We search for the pressure that sets the lattice parameter c of Co4NiGe (P-6m2) to 4.7772 Å within 0.0030 Å. Each run uses PBEsol in VASP. Calculations are available only at 0, 2.5, 5 and 7.5 GPa.

Our first run uses 0 GPa and returns 4.8357 Å. The current result is too high. It is known that pressure usually shortens the lattice parameters. This points to 2.5 GPa, which yields 4.8147 Å.

Fitting a straight line to the last two points gives roughly 7.0 GPa. The nearest setting we can use is 7.5 GPa. It returns 4.7765 Å. This is within the tolerance, so no further run is needed.